### Results of the Young's modulus search over crystals that contain iodine

The question was which of 11 crystals that contain iodine has a Young's modulus of 37.61 GPa, within 0.90 GPa. I calculated the Young's modulus one candidate at a time with vdW-DF-cx in SIESTA. I have listed the volume per atom for every candidate below, as known from earlier calculations.

```
candidate,structure,volume per atom (Å³)
K5ICl4,R-3m,33.7
Zn2IN,P3m1,19.8
Li4HI3,Pm-3m,24.5
YI,P-3m1,34.2
Li4H3I,Pm-3m,16.5
Cd2I3Cl,R-3m,33.5
MgI2,CdI2 type,34.1
Ni2PI,P-6m2,16.8
CsSnI3,cubic perovskite,48.1
Hg2PI,R3m,31.4
Mg2PI,R3m,30.5
```

For crystals that contain iodine, previous results suggest that the volume per atom and the Young's modulus mostly move in opposite directions. Candidates with a larger volume per atom should therefore have a lower Young's modulus, and I chose on that basis.

First up was CsSnI3, with a result of 23.10 GPa. The value was below the target. Going to a smaller volume per atom meant YI, at 34.2 Å³, which gave 37.12 GPa. That matches the target of 37.61 GPa, so the search among the crystals ended here after two runs.